Sought is the share of Ta replaced by Hf at which Ta6In5 (P6_3/mmc) has a density of states near the Fermi level of 0.51 states/eV per atom, within 0.02 states/eV per atom. Calculations with PBE in CP2K are used. Runs are restricted to 0, 25, 66.7, 75 and 100 %, and no other settings can be used.

The calculation at 66.7 % yields 0.81 states/eV per atom.

Since the result is too high and one run does not show the direction, 75 % is tried next. The result is 0.83 states/eV per atom.

The direction was wrong. A run on the other side, at 0 %, gives 0.50 states/eV per atom.

With this, 0.51 states/eV per atom is matched within the tolerance after three runs, and the search is closed.

Interpolating between the runs, a value of exactly 0.51 states/eV per atom is expected at about 2.15 %.